The goal is to find, among 9 crystals of space group P3m1 that contain sulfur, one with a lattice thermal conductivity at 300 K of 3.1 W/(m K) ± 0.3 W/(m K). Each candidate is calculated with PBEsol in the unnamed code. The table lists the Debye temperature of each candidate, taken from earlier calculations.

```
candidate   elastic Debye temperature (K)
Cd4Te2SeS                           171.8
Hg6SeS5                             159.9
Mg2ZnCdS4                           288.9
Zn3Te2S                             249.7
Zn4Te2SeS                           253.9
Hg4Te2SeS                           139.8
Zn5CdSe2S4                          294.2
MgZn5Se2S4                          309.6
Mg2Zn2TeS3                          275.2
```

Earlier results for crystals of space group P3m1 that contain sulfur show that those with a higher Debye temperature mostly have a higher lattice thermal conductivity at 300 K. This guides the choice of the next candidate.

For Hg4Te2SeS, the first candidate, the calculated lattice thermal conductivity at 300 K is 0.5 W/(m K).

Too low. The next candidate, Hg6SeS5, has a higher Debye temperature of 159.9 K and gives 0.8 W/(m K).

The result is below the target. We move to a higher Debye temperature and try Cd4Te2SeS (171.8 K), which gives 3.2 W/(m K).

With this result, the sought crystal is found and the search is complete.